The goal here is to find, among 9 crystals of space group C2, one with a longitudinal speed of sound of 7.479 km/s, within 0.200 km/s. Candidates were calculated one after another with PET-OMat-S+D3(BJ) in UPET.

Below, each candidate is listed with its mean nearest-neighbour distance as found in earlier calculations.

```
candidate    mean nearest-neighbour distance (Å)
TiWO5                                     1.8767
AlGa2In2P5                                2.4039
TaNbSb2                                   2.7730
AlGa3Ru2                                  2.5645
Al3GaCd2Se8                               2.4443
TaNbP2                                    2.5118
AlGa3Cd2Se8                               2.4571
Si3Ge3N8                                  1.7632
Mg2Ge2Sb3As                               2.5710
```

Among crystals of space group C2, a larger mean nearest-neighbour distance has mostly gone with a lower longitudinal speed of sound in earlier results, and the search uses this. First in line is AlGa2In2P5. Its longitudinal speed of sound is 5.570 km/s. The result lies below the target. We therefore moved to a smaller mean nearest-neighbour distance and tried TiWO5 (1.8767 Å), which gives 6.003 km/s. Too low, so we looked for a smaller mean nearest-neighbour distance. The choice is Si3Ge3N8, whose mean nearest-neighbour distance is 1.7632 Å, and the result is 9.158 km/s. No match found. The guiding rule and the data gathered point to a mean nearest-neighbour distance from 1.7632 Å to 1.8767 Å, and none of the remaining candidates has one in that interval. Closest so far: TiWO5, with 6.003 km/s.